Question: which of 13 crystals that contain niobium has a density of states near the Fermi level of 0.666 states/eV per atom, within 0.040 states/eV per atom? We calculate the density of states near the Fermi level with PBE in GPAW 26.7.0, one candidate at a time. From earlier calculations, the mean nearest-neighbour distance of each candidate is already known:

| candidate | structure | mean nearest-neighbour distance (Å) |
|---|---|---|
| TaNbMo2 | P2/m | 2.766 |
| TaNbMnCr3 | R3m | 2.573 |
| NbNiRuSi2 | I-4m2 | 2.428 |
| Ta2Nb | P-3m1 | 2.852 |
| NbN | WC type | 2.231 |
| Ta2NbSi4Ge2 | C2 | 2.603 |
| HfNbSi4 | Amm2 | 2.554 |
| Nb3Os | Pm-3n | 2.653 |
| Nb4BPTe2 | P-3m1 | 2.514 |
| NbRuC | P-62m | 2.338 |
| NbRu3 | Cu3Au type | 2.751 |
| TaNbW2 | Pmmm | 2.800 |
| TiNb2C3 | P-3m1 | 2.211 |

Earlier results on crystals that contain niobium link the two properties. Where the mean nearest-neighbour distance is larger, the density of states near the Fermi level is mostly higher as well, and this guides which candidate to try.

The first crystal calculated is NbRuC. Result: 0.581 states/eV per atom. Below target. Next is NbNiRuSi2, with a larger mean nearest-neighbour distance of 2.428 Å. Result: 0.569 states/eV per atom. NbNiRuSi2 moves us away from the target instead of toward it. The mean nearest-neighbour distance alone does not settle it. We go on searching. Since that is too low, we pick a crystal with a larger mean nearest-neighbour distance, namely Nb4BPTe2 at 2.514 Å. It gives 0.576 states/eV per atom. Too low. So next a crystal with a larger mean nearest-neighbour distance: HfNbSi4, whose mean nearest-neighbour distance is 2.554 Å. It gives 0.471 states/eV per atom. The result for HfNbSi4 moved away from the target, against the rule of thumb. So the mean nearest-neighbour distance is not all that counts. The search goes on. Since that is too low, we pick a crystal with a larger mean nearest-neighbour distance, namely Nb3Os at 2.653 Å. It gives 0.667 states/eV per atom. This crystal meets the condition, and the search ends here.